The electron affinity of films with (100) faces: a search for a set value

Here we have 9 films with (100) faces. We want one whose electron affinity is 3.23 eV, give or take 0.06 eV. The runs use HSE06@PBE in GPAW 26.7.0, one candidate at a time. The atomic positions and cells had been relaxed with PBEsol before these runs. We already have the band gap for all candidates from earlier calculations. They are listed below.

| candidate | crystal structure | film | band gap (eV) |
|---|---|---|---|
| AlIn2As3(100) | I-4m2 | 6.3 Å | 0.83 |
| In2PBr(100) | Pmn2_1 | 6.2 Å | 0.65 |
| AlGa2P2N(100) | Imm2 | 5.4 Å | 0.96 |
| CdSO4(100) | Pmn2_1 | 9.8 Å | 4.86 |
| NaLaCd4P4(100) | P2/m | 14.0 Å | 1.63 |
| AlGaO3(100) | C2/m | 17.5 Å | 5.02 |
| NbGaO4(100) | I-4m2 | 7.6 Å | 4.91 |
| Na2CdSnTe4(100) | I-42m | 12.3 Å | 1.38 |
| ZrO2(100) | P4_2/nmc | 9.0 Å | 4.90 |

Earlier results hold a useful hint for films with (100) faces. Those with a larger band gap tend to have a smaller electron affinity. So the band gap guides the search.

The search begins with AlGaO3(100), which gives 3.16 eV. This lies below the target. So we move to a smaller band gap. CdSO4(100) has 4.86 eV and gives 4.15 eV. This is too high. So we pick a crystal with a larger band gap: NbGaO4(100), with 4.91 eV. It gives 3.50 eV. No crystal was found. The wanted band gap lies between 4.91 eV and 5.02 eV, judging by the results and the rule that guided the search. The untried candidates all fall outside this range. The closest was AlGaO3(100), with 3.16 eV.